For GaInSbN (P3m1), what biaxial strain in the (0001) plane gives a density of 5.96 g/cm³ within 0.01 g/cm³? Calculations with PBEsol, done in VASP, will tell us. Runs were not possible at arbitrary settings. We could use 0, +1, +2 and +3 % and no others.

We begin at 0 % and obtain 6.21 g/cm³.

The result so far is too high. Since stretching a crystal usually lowers its density, the next setting should lie on the side that corrects this, so we ran +1 %, which gave 6.13 g/cm³.

A linear estimate from the last two runs puts the target at roughly +3.1 %. The nearest setting available is +3 %, and the run there yields 5.96 g/cm³.

That is close enough to the target of 5.96 g/cm³, and no further runs were needed. In total the search took three runs.